# Locating a required electron affinity among single layers that contain phosphorus

With HSE06 in VASP 6.6.1, 12 single layers that contain phosphorus are calculated one at a time until an electron affinity within 0.04 eV of 4.03 eV is found. The crystal structures had been relaxed beforehand with PBE.

The table below lists the band gap of each candidate, taken from earlier calculations.

```
candidate	band gap (eV)
GaP	2.2
BP	1.4
SiP	2.6
PI3	2.7
P2Te2S	1.1
MnPS3	2.0
GeP	2.3
P2SeS2	3.2
B4P3N	2.2
Si2GeP3	2.5
B4PN3	3.8
FePTe3	1.2
```

Within single layers that contain phosphorus, the band gap and the electron affinity have so far tended to move in opposite directions, those with a larger band gap mostly having a smaller electron affinity. This informs the selection. First to be calculated is GaP, with 3.57 eV. The result falls short of the target. The next candidate therefore has a smaller band gap: BP (1.4 eV), which gives 4.04 eV. That identifies the crystal in question, and the search stops here.